The task is to find, among 16 crystals that contain zirconium, one whose transverse speed of sound is 1.815 km/s to within 0.080 km/s. Each candidate is calculated separately with SevenNet-l3i5 in SevenNet 0.13.0.

Below, each candidate is listed with its mean atomic mass, which is known beforehand.

```json
[
  {"candidate": "ZrTiO2 (P-6)", "mean atomic mass (u)": 43},
  {"candidate": "Sr2ZrHfO6 (Pmm2)", "mean atomic mass (u)": 54},
  {"candidate": "ZrHfN2 (P4/nmm)", "mean atomic mass (u)": 74},
  {"candidate": "BaSrZr2O6 (Pmn2_1)", "mean atomic mass (u)": 50},
  {"candidate": "Ca2ZrTiO6 (P4/mmm)", "mean atomic mass (u)": 32},
  {"candidate": "Ba2SrZr2Nb2O12 (R-3m)", "mean atomic mass (u)": 49},
  {"candidate": "ZrHf2TiN4 (P4mm)", "mean atomic mass (u)": 69},
  {"candidate": "Zr4TaC5 (I4/mmm)", "mean atomic mass (u)": 61},
  {"candidate": "Zr2HfNb2N5 (I4mm)", "mean atomic mass (u)": 62},
  {"candidate": "Zr3NbN4 (Pm-3m)", "mean atomic mass (u)": 53},
  {"candidate": "Sr3Zr2SnO9 (P4/mmm)", "mean atomic mass (u)": 47},
  {"candidate": "ZrO2 (P2_1/c)", "mean atomic mass (u)": 41},
  {"candidate": "La2ZrPbO6 (R-3)", "mean atomic mass (u)": 67},
  {"candidate": "SrZrNi4Si4 (P4mm)", "mean atomic mass (u)": 53},
  {"candidate": "Zr3Mn3Ir3Si2Ge (Imm2)", "mean atomic mass (u)": 95},
  {"candidate": "Zr5Al2C3 (R-3m)", "mean atomic mass (u)": 55}
]
```

Earlier results for crystals that contain zirconium show that those with a higher mean atomic mass mostly have a lower transverse speed of sound. This guides the choice. Our first choice is Zr3NbN4, and its transverse speed of sound is 3.938 km/s. Too high. A higher mean atomic mass should help, so the next candidate is Zr3Mn3Ir3Si2Ge, with a mean atomic mass of 95 u. It gives 1.780 km/s. Since this result lies within the tolerance, this crystal is the one sought.